The density of crystals of two elements and a search for a target value

Our candidates are 16 crystals of two elements. The goal is a density of 11.1 g/cm³, within 0.4 g/cm³. Each calculation uses AM05 in VASP and covers one crystal.

We do not need to calculate the mean atomic mass. It is known for all candidates:

<table>
<tr><th>candidate</th><th>structure</th><th>mean atomic mass (u)</th></tr>
<tr><td>NaBr</td><td>rock salt</td><td>51.45</td></tr>
<tr><td>LaGa2</td><td>P6/mmm</td><td>92.79</td></tr>
<tr><td>GeSe</td><td>rock salt</td><td>75.80</td></tr>
<tr><td>Pd2Si</td><td>P6_3/mmc</td><td>80.31</td></tr>
<tr><td>Ag3Au</td><td>I4/mmm</td><td>130.15</td></tr>
<tr><td>Ge3C</td><td>P-4m2</td><td>57.48</td></tr>
<tr><td>CrSi</td><td>P6_3/mmc</td><td>40.04</td></tr>
<tr><td>Pt7Sb</td><td>Fm-3m</td><td>185.92</td></tr>
<tr><td>InN</td><td>wurtzite</td><td>64.41</td></tr>
<tr><td>AlPd7</td><td>Fm-3m</td><td>96.49</td></tr>
<tr><td>LaS</td><td>rock salt</td><td>85.48</td></tr>
<tr><td>Ge3C</td><td>P-3m1</td><td>57.48</td></tr>
<tr><td>TaMo2</td><td>CdI2 type</td><td>124.28</td></tr>
<tr><td>YP</td><td>rock salt</td><td>59.94</td></tr>
<tr><td>TiPt</td><td>CsCl type</td><td>121.47</td></tr>
<tr><td>InAu2</td><td>I4/mmm</td><td>169.59</td></tr>
</table>

Among crystals of two elements, a higher mean atomic mass mostly goes with a higher density, according to earlier results. That helps us pick the next candidate.

The first candidate is InN. Its density comes out as 6.9 g/cm³. We are below the target. So we look for a higher mean atomic mass. AlPd7, at 96.49 u, gives 11.2 g/cm³. This is the crystal we were looking for.